### Selecting from crystals of three elements by effective hole mass

This search covers 10 crystals of three elements. It seeks an effective hole mass of 2.29 mₑ (tolerance 0.08 mₑ) and calculates it with v2-sregTM in VASP for one candidate at a time. The geometries come from an earlier relaxation with r2SCAN.

Earlier calculations give the following minimum direct gap for the candidates.

| candidate | structure | minimum direct gap (eV) |
|---|---|---|
| HfPdGe | half-Heusler | 1.5 |
| Al5SbAs4 | Imm2 | 1.1 |
| Ta2MoO8 | Cmm2 | 1.7 |
| YGaO3 | R3c | 4.3 |
| Ga5SbAs4 | Imm2 | 0.5 |
| HfSnO3 | R3m | 2.8 |
| TiPdGe | half-Heusler | 1.5 |
| Zn2TeSe | P3m1 | 0.9 |
| Nb2MoO8 | Cmm2 | 1.8 |
| V2MoO8 | Cmm2 | 1.4 |

Among crystals of three elements, a larger minimum direct gap has mostly gone with a larger effective hole mass in earlier results, and the choice follows this.

1. The first candidate is HfSnO3. Its effective hole mass comes out at 0.88 mₑ.
2. To bring the value up, YGaO3 follows, whose minimum direct gap of 4.3 eV is larger. Result: 2.33 mₑ.

That matches the target of 2.29 mₑ, so this is the crystal sought. The search ends after two runs.